Biaxial strain in the (100) plane needed for a given in-plane stress in Rb2S3 (Cmc2_1)

Target: an in-plane stress of 0.148 GPa ± 0.020 GPa for Rb2S3 (Cmc2_1). Setting varied: biaxial strain in the (100) plane. Method: PBE, run in VASP. Only the settings -1, -0.5, +0.5 and +1 % are available for runs.

The search starts at +0.5 %, which gives 0.108 GPa.

+1 % is chosen next, because the value is too low and more stretching needs more tensile stress. It gives 0.213 GPa.

The search ends without a match. Between +0.5 % and +1 % the result passes through 0.148 GPa, but neither run falls within the tolerance. +0.5 % comes closest with 0.108 GPa, and a straight line between the two results suggests about +0.69 %.